We seek, among 11 films that contain indium, a crystal with an ionisation energy of 4.772 eV. A deviation of 0.030 eV is accepted. Each candidate is calculated separately with AM05, using Quantum ESPRESSO. The geometries were not relaxed with the same method. They had been relaxed with PBEsol in advance. The band gap of each candidate is known from earlier calculations. The values are listed below.

```
candidate       crystal structure                     film  band gap (eV)
GaInP2(11-20)                 R3m                    8.0 Å            1.3
InP(110)                        –   10 Å, P at the surface            1.0
In5As2P3(110)                   –  10 Å, As at the surface            0.9
InAs(110)             zinc blende                   17.2 Å            0.4
In2SbAs(11-20)               P3m1                    8.9 Å            1.0
In3As2P(100)                 Imm2                    8.5 Å            1.0
In5Sb2P3(110)                   –  10 Å, Sb at the surface            0.3
In2SeS(100)                Pmn2_1                    8.1 Å            1.0
ScInO3(001)                  C2/m                   13.1 Å            2.8
AlInP2(11-20)                 R3m                    8.0 Å            1.4
GaInN2(11-20)                P3m1                   10.1 Å            0.8
```

We draw on earlier results for films that contain indium. In these, a larger band gap usually comes with a higher ionisation energy. The search is guided accordingly. The search starts with In3As2P(100), which gives 4.964 eV. The value is too high. A smaller band gap is called for, so GaInN2(11-20) comes next (0.8 eV). The result is 5.345 eV. This result for GaInN2(11-20) runs against the rule of thumb. Other factors besides the band gap play a part. The search proceeds. Since the value is too high, we pick a candidate with a smaller band gap. That is In5Sb2P3(110), at 0.3 eV, which yields 4.172 eV. A linear estimate from the last two results points to a band gap near 0.6 eV. The closest candidate left is InAs(110), with 0.4 eV. Its value is 4.761 eV. This crystal meets the requirement, and the search ends.